Selecting from crystals that contain aluminium by volume per atom

Runs with SCAN in VASP 6.6.1 are used to find a crystal with a volume per atom of 10.4 Å³, within 0.4 Å³. There are 8 crystals that contain aluminium to choose from, and they are calculated one at a time. The table below lists the known mean atomic mass of each candidate.

```
candidate,mean atomic mass (u)
AlRu (P4/mmm),64
AlO (CsCl type),21
AlP (zinc blende),29
AlN (P6_3/mmc),20
Al2Pt (antifluorite),83
AlN (wurtzite),20
AlCl (rock salt),31
Al2O3 (P-3m1),20
```

For crystals that contain aluminium, earlier results link mean atomic mass and volume per atom. A higher value of one mostly comes with a higher value of the other. The choice of candidates follows this.

The search starts with AlN (P6_3/mmc). The result is 9.7 Å³. This is below the target. The next crystal is AlO, whose mean atomic mass of 21 u is higher. It gives 10.2 Å³. This value is close enough to the target. No further crystal is checked.